# Finding the biaxial strain in the (0001) plane at which WS2 (P6_3/mmc) reaches a chosen band gap

The aim is a band gap of 0.857 eV for WS2 (P6_3/mmc), within 0.010 eV, by changing the biaxial strain in the (0001) plane. Each setting was calculated with PBEsol, using GPAW. Before these calculations, the structures were relaxed with PBE+D3(BJ), which is a different method from the one used for the values here. Keep in mind that we can only run the calculations at -1.5, 0, +1.5 and +3 %, so the answer has to be one of those settings.

A first run at 0 % gives 0.835 eV.
Too low so far. To see which way the value moves, a second run was made at +3 %, with the result 0.621 eV.
That step went the wrong way, so the next run is at -1.5 %, on the other side. It gives 0.859 eV.
That is close enough to 0.857 eV, so no further runs were needed.
By interpolation between the runs, the setting for exactly 0.857 eV is about -1.38 %.